Calculations with PET-MAD-S 1.6 in UPET 0.3.1 seek the biaxial strain in the (0001) plane at which the mean nearest-neighbour distance of Mg2Zn2Se3S (P3m1) equals 2.4582 Å, within 0.0008 Å. Calculations are available only at -1, -0.5, 0, +0.5 and +1 %.

The search starts at 0 %. This gives 2.4502 Å. The last result was too low. In general, stretching a crystal usually moves its atoms apart. This led to +1 % as the next setting, with a result of 2.4581 Å. This is close enough to the target. The search took two runs in all.